Which pressure yields a volume per atom of 23.52 Å³ (within 0.03 Å³) for Al2GaIn4P7 (R3m)? We answer with GFN1-xTB calculations in tblite 0.8.0. The set of possible settings consists of 0, 0.5, 1 and 2 GPa and nothing in between.

The first run, at 0 GPa, gives 24.19 Å³. We know that pressure lowers the volume per atom. With the current value too high, this points to 1 GPa, which yields 23.86 Å³. The last two runs, joined by a straight line, reach the target near 2.03 GPa. The run at 2 GPa, the nearest setting, returns 23.54 Å³. That is close enough to the target 23.52 Å³, and the search ends. It takes three runs in total.